**Finding the biaxial strain in the (0001) plane that gives Zn3Hg3SeS5 (P3m1) a target strain normal to the plane**

For Zn3Hg3SeS5 (P3m1), find the biaxial strain in the (0001) plane that gives a strain normal to the plane of −0.7 %, within 0.2 %. Method PBEsol, program VASP 6.6.1. Runs are possible only at -2, -1, +1 and +2 %.

Start at +2 %, giving −1.5 %. The value is too low. Since a crystal that is stretched in a plane usually gets thinner across it, the next setting is +1 %, which gives −0.7 %. This lies within tolerance. No further runs are needed.